**The minimum direct gap of HfS2 (CdI2 type) as a function of pressure**

The aim of this series is to determine at which pressure the minimum direct gap of HfS2 (CdI2 type) reaches 1.721 eV, within 0.020 eV. Calculations with rVV10 in VASP are used to answer this. The runs are restricted to 0, 2, 4 and 8 GPa, and no other settings are available.

The initial run was made at 0 GPa and produced 1.854 eV. The first run used the setting at one end of the range, and its value came out too high. That leaves only the settings on one side, so 4 GPa is tried next. It gives 1.631 eV. A linear estimate from the last two results places the target at about 2.4 GPa. The run was made at 2 GPa, the closest setting available, and yielded 1.719 eV. The result is within the tolerance, so no further runs are required.